The goal is a uniaxial stress of 1.463 GPa, within 0.200 GPa, for LaPt2GeSn (Pmm2), and the setting we vary is the strain along [001] under uniaxial stress. All runs use PBEsol in GPAW. Runs are only possible at the following settings: -3, -1.5, +1.5 and +3 %.

At -3 %, the first calculation yields -1.766 GPa.

Our current value is too low. Physics points the way here: more stretching needs more tensile stress. Following that, we moved to +1.5 % and obtained 0.747 GPa.

From a straight line through the previous two points, the target should lie at roughly +2.8 %. Running at the nearest setting, +3 %, gives 1.538 GPa.

The result is within the tolerance, which completes the search after three runs.